Sought: the biaxial strain in the (0001) plane that brings the volume per atom of Al2O3 (R-3c) to 8.48 Å³, within 0.02 Å³. Each run uses rigid-ion Morse in LAMMPS. Only the settings 0, +0.75, +1.5 and +2.25 % are available for calculation, and no values in between can be run.

Starting at 0 %, the result is 8.34 Å³.

It is known that stretching a crystal usually gives it more volume. Because the current value is too low, the next run used +0.75 % and obtained 8.43 Å³.

The last two runs, joined by a straight line, point to about +1.17 %. At +1.5 %, the nearest available setting, the result is 8.51 Å³.

No available setting meets the tolerance. The target of 8.48 Å³ falls between the results of the adjacent settings +0.75 % and +1.5 %, with +1.5 % the closer at 8.51 Å³. By linear interpolation the target would be reached at about +1.22 %.

The table below lists every run described above, in the order in which they were made.

\begin{tabular}{lr}
\hline
strain (\%) & volume per atom (Å³) \\
\hline
0 & 8.34 \\
0.75 & 8.43 \\
1.5 & 8.51 \\
\hline
\end{tabular}